There are 9 crystals that contain magnesium to choose from, and the goal is a minimum direct gap of 5.768 eV within 0.090 eV. Candidates are calculated in turn with mBJ in VASP 6.6.1. The crystal structures were relaxed with r2SCAN beforehand, and these calculations use those geometries. The table below gives the known mean atomic mass of each candidate.

```
candidate  structure  mean atomic mass (u)
NaMgAlSe3       C2/c                 51.87
MgSe        wurtzite                 51.64
Mg2ZnO3        P-6m2                 27.00
MgHgO2          R-3m                 64.22
Mg4Te2SeS       P3m1                 57.93
Mg2SiGeO6         Cm                 24.53
Mg3SeS2           R3                 36.00
MgHg2O3         P3m1                 78.91
MgV2O6          C2/m                 24.69
```

In earlier results for crystals that contain magnesium, the mean atomic mass and the minimum direct gap mostly move in opposite directions. A higher mean atomic mass therefore points to a smaller minimum direct gap, and that guides the choice.

I started with MgHgO2 and got a minimum direct gap of 3.615 eV.

That is too low, so the next pick has a lower mean atomic mass: Mg3SeS2, with 36.00 u. It gives 4.612 eV.

The last result lies below the target. Going to a lower mean atomic mass, the choice is Mg2SiGeO6 with 24.53 u, giving 5.812 eV.

The value is acceptably close to 5.768 eV, which makes this crystal the answer.